Using r2SCAN in the unnamed plane-wave code, I search for the biaxial strain in the (010) plane at which the volume per atom of ZrTiO4 (C2/m) equals 13.60 Å³, within 0.02 Å³. I can only run the calculation at the following settings: -0.75, 0, +0.75 and +1.5 %.

I start with a run at 0 % and obtain 13.35 Å³.

My result is too low at this point. Since stretching a crystal usually gives it more volume, the next setting should be +1.5 %. It gives 13.59 Å³. That is close enough to the target of 13.60 Å³, and I stop after two runs.